To find a crystal with a formation energy of -1.1430 eV/atom (within 0.0700 eV/atom) among 10 crystals that contain aluminium, I ran RPA@r2SCAN calculations in VASP 6.6.1, one candidate after another. Bear in mind that the structures were relaxed with a different method, r2SCAN, before these runs.

The table below lists each candidate together with its mean atomic mass, known beforehand.

<table>
<tr><th>candidate</th><th>structure</th><th>mean atomic mass (u)</th></tr>
<tr><td>CsAl2AgO4</td><td>P-6m2</td><td>45</td></tr>
<tr><td>Al3Co2</td><td>P-3m1</td><td>40</td></tr>
<tr><td>NbAl</td><td>P4/mmm</td><td>60</td></tr>
<tr><td>Al2GaAsP2</td><td>I-4m2</td><td>43</td></tr>
<tr><td>AlInBAs3</td><td>Cm</td><td>63</td></tr>
<tr><td>GaAl3N4</td><td>R-3m</td><td>26</td></tr>
<tr><td>Al2AgAuO4</td><td>P-6m2</td><td>53</td></tr>
<tr><td>CaAlNO</td><td>Pmc2_1</td><td>24</td></tr>
<tr><td>AlInBP3</td><td>Cm</td><td>41</td></tr>
<tr><td>AlP</td><td>wurtzite</td><td>29</td></tr>
</table>

I chose candidates with one trend in mind: in earlier results for crystals that contain aluminium, those with a higher mean atomic mass tend to have a higher formation energy.

The search began with CaAlNO, giving -2.2064 eV/atom. That is too low, so the next candidate had a higher mean atomic mass: AlInBP3, at 41 u. It gave -0.3510 eV/atom. Being above the target, this pointed towards a lower mean atomic mass, so I took AlP next, with a mean atomic mass of 29 u, and got -0.8119 eV/atom. That is too high, so the next candidate had a lower mean atomic mass: GaAl3N4, at 26 u. It gave -1.1192 eV/atom. So the answer is GaAl3N4, at -1.1192 eV/atom, found in four runs.